What we want is the strain along [1-100] under uniaxial stress at which FeCO3 (R-3c) has a uniaxial stress of 1.675 GPa, give or take 0.400 GPa. To find it, we run PBEsol calculations in Quantum ESPRESSO. Here the choice is fixed in advance: a run is possible at -3, -1.5, +1.5 and +3 % and at no other setting.

First we try -3 %, which gives -3.928 GPa. With the value too low, and given that more stretching needs more tensile stress, the next setting to try is +1.5 %. It gives 1.911 GPa. Close enough to 1.675 GPa, and the search ends after two runs. Between the runs, an interpolation puts exactly 1.675 GPa at about +1.32 %.